## Selecting one of the crystals of space group I4_1md by its shear modulus

Which of 8 crystals of space group I4_1md has a shear modulus of 104.74 GPa, within 1.00 GPa? To answer this, I calculated the shear modulus of one candidate after another with SevenNet-l3i5 in SevenNet. The volume per atom of each candidate is known from earlier calculations and is listed below.

| candidate | volume per atom (Å³) |
|---|---|
| NbAs | 17.851 |
| HfVO4 | 11.562 |
| NbN | 11.074 |
| GaIrO4 | 10.729 |
| AlIrO4 | 10.112 |
| InIrO4 | 12.207 |
| TiVO4 | 10.513 |
| HfTiO4 | 11.700 |

To choose among the candidates, I relied on earlier results for crystals of space group I4_1md: in these, the shear modulus is mostly lower where the volume per atom is larger. Starting with InIrO4, I obtain 54.26 GPa. Since the result falls short of the target, the next candidate has a smaller volume per atom. I took AlIrO4 (10.112 Å³) and obtained 105.04 GPa. This crystal is therefore the one I was looking for.